**Choice of a crystal among films with (111) faces that contain chlorine by electron affinity**

The task is to find, among 8 films with (111) faces that contain chlorine, one with an electron affinity of 2.95 eV within 0.07 eV. Candidates are calculated one by one with HSE06@PBE in GPAW 26.7.0. Relaxation of the crystal structures was done first, with PBEsol. Earlier calculations give the band gap of each candidate:

\begin{tabular}{lrrr}
\hline
candidate & crystal structure & film & band gap (eV) \\
\hline
Cs2HfCl6(111) & Fm-3m & 6.0 Å & 5.9 \\
CaClF(111) & – & 8 Å, F at the surface & 6.4 \\
Si4Cl(111) & – & 13 Å, H-capped, Cl at the surface & 1.5 \\
CaICl(111) & – & 8 Å, I at the surface & 5.6 \\
CaCl2(111) & – & 8 Å, Cl at the surface & 6.6 \\
CaBrCl(111) & – & 8 Å, Br at the surface & 6.2 \\
Cs2SnCl6(111) & Fm-3m & 6.0 Å & 4.3 \\
SrCl2(111) & fluorite & 4.0 Å & 6.4 \\
\hline
\end{tabular}

The search is guided by a trend seen in earlier results for films with (111) faces that contain chlorine: where the band gap is larger, the electron affinity is mostly smaller.

The first candidate is Si4Cl(111), with an electron affinity of 4.55 eV. To lower the result, a crystal with a larger band gap is taken: Cs2SnCl6(111) (4.3 eV). Its result is 3.52 eV. By a linear estimate, the target lies at a band gap of about 5.8 eV. The next candidate is Cs2HfCl6(111), nearest at 5.9 eV, with a result of 1.90 eV. The value is too low. With a smaller band gap of 5.6 eV, CaICl(111) is next and gives 2.15 eV. After four runs, no crystal has been found. The results and the guiding rule place the band gap of the wanted crystal between 4.3 eV and 5.6 eV. None of the remaining candidates has a band gap in this interval. The nearest value, 3.52 eV, belongs to Cs2SnCl6(111).